## Using the strain along [010] under uniaxial stress to bring the volume per atom of FeTe2 (Pnnm) to a wanted value

The task in this exercise is to find the strain along [010] under uniaxial stress that brings the volume per atom of FeTe2 (Pnnm) to 21.12 Å³, to within 0.03 Å³, using PET-OMat-S as implemented in UPET. Calculations are available only at the following settings: -2, -1, 0, +1 and +2 %.

At +2 %, the first result is 21.57 Å³. Physics tells us that stretching a crystal usually gives it more volume. With the current value too high, the search moves to +1 %, which gives 21.40 Å³.

Drawing a straight line through the last two points gives an estimate of about -0.6 %. We run the nearest setting, -1 %, and get 21.11 Å³. Here the result meets the target within the tolerance, and the search is complete after three runs.